The question is which biaxial strain in the (0001) plane gives Si3SnC4 (P3m1) a volume per atom of 11.60 Å³, with a tolerance of 0.02 Å³. LDA calculations in GPAW settle it. The choice is limited to 0, +0.75, +1.5 and +2.25 %, since calculations are possible at these settings and at no others.

First, 0 %: the run gives 11.45 Å³. It is known that stretching a crystal usually gives it more volume. Because the current value is too low, the next run used +0.75 % and obtained 11.59 Å³. That result is within the tolerance, and the search stops after two runs.